# Adjusting the density of TiAl3O6 (R3) by share of Al replaced by Ga

At which share of Al replaced by Ga does TiAl3O6 (R3) attain a density of 5.91 g/cm³, within a tolerance of 0.09 g/cm³? Calculations with PBEsol in Quantum ESPRESSO are used to answer this. Calculations are available only at the following settings: 0, 33.3, 66.7 and 100 %.

Starting at 0 %, the value obtained is 4.11 g/cm³. At the extreme setting used first, the computed value is too low. The remaining settings lie on a single side, and 33.3 % is taken next. It gives 4.73 g/cm³. A straight line through the last two runs reaches the target at about 97 %. The nearest available setting is 100 %, which gives 5.86 g/cm³. This value agrees with the target of 5.91 g/cm³ within the tolerance, so no further run is required.